**Finding the thickness of a film with (001) faces that gives HfPdSi (Pnma) the wanted surface energy**

Using SevenNet-l3i5+D3(BJ) in SevenNet 0.13.0, we looked for the thickness of a film with (001) faces at which the surface energy of HfPdSi (Pnma) comes to 2.498 J/m², allowing a deviation of 0.007 J/m². The available runs are restricted to 3.8, 7.5, 11.3 and 15 Å, and intermediate settings were not computed.

Starting at 7.5 Å, we obtain 2.600 J/m².

As the result is too high and the direction is not yet known, a second run at 3.8 Å followed, giving 2.501 J/m².

That is close enough to the target, 2.498 J/m², and the search stops here after two runs.